## Pressure and the mean nearest-neighbour distance of SnBi2Te4 (I-4m2)

For SnBi2Te4 (I-4m2), the pressure is varied until the mean nearest-neighbour distance reaches 3.022 Å, within 0.005 Å. Each value comes from PET-OMAD-S in UPET. The calculations can be run at 0, 1, 2, 3 and 4 GPa and at no other settings.

The first run, at 3 GPa, gives 3.002 Å.
The value so far is too low. Since pressure usually brings the atoms closer together, the next setting is 2 GPa, which gives 3.023 Å.
This is within the tolerance, so the search ends.